We looked among 11 crystals of space group Imm2 for one whose maximum zone-centre phonon frequency without LO shift came to 390.56 cm⁻¹, within 20.00 cm⁻¹, calculating one candidate after another with MACE-MPA-0 in MACE. For each candidate, the volume per atom was known from previous calculations. These values are collected in the following table.

```
candidate   volume per atom (Å³)
HfTaWC3                    11.29
BaSrSn2Se6                 29.74
TiTaWC3                    10.56
Zn3CdSn2O8                 12.74
VNiPt                      13.21
TiNiS2                     14.85
ZrHfTiN3                   11.27
Si5Ge4C                    19.21
BaSrSn                     43.14
Si7Ge3C4                   14.25
Ga5AsP4                    21.39
```

Previous calculations on crystals of space group Imm2 had shown a tendency for the maximum zone-centre phonon frequency without LO shift to be lower when the volume per atom was larger. That tendency guided which candidate came next.

The first candidate was ZrHfTiN3, with a maximum zone-centre phonon frequency without LO shift of 520.43 cm⁻¹.

That was too high, so the next candidate had a larger volume per atom: Si5Ge4C, with 19.21 Å³. It gave 517.70 cm⁻¹.

Too high, and the search moved to a larger volume per atom, choosing Ga5AsP4 (21.39 Å³), which gave 359.26 cm⁻¹.

Here the trail went cold. The wanted crystal, going by the results and the rule that had shaped the search, needed a volume per atom between 19.21 Å³ and 21.39 Å³. Every candidate still waiting to be tried fell outside those bounds. Of all the crystals computed, Ga5AsP4's value of 359.26 cm⁻¹ had been the closest.